For Sn2Bi2O7 (Fd-3m) we are looking for the share of Bi replaced by Sb that gives a formation energy of -1.3795 eV/atom, with a tolerance of 0.0060 eV/atom. The calculations use PBE in Quantum ESPRESSO 7.5. The settings we can run are 0, 25, 50, 75 and 100 %, and those are the only ones available to us.

The first run is at 75 %, and it gives -1.3195 eV/atom. That is too high, and from one run we can't tell which way to go. So we try 50 % as well, which gives -1.3499 eV/atom.

A straight line through the last two runs reaches the target at about 26 %. The nearest setting we can use is 25 %, and it gives -1.3798 eV/atom. This is close enough to -1.3795 eV/atom, and we can stop after three runs.

Laid out in order, the runs look like this.

```
share replaced (%)  formation energy (eV/atom)
75                                     -1.3195
50                                     -1.3499
25                                     -1.3798
```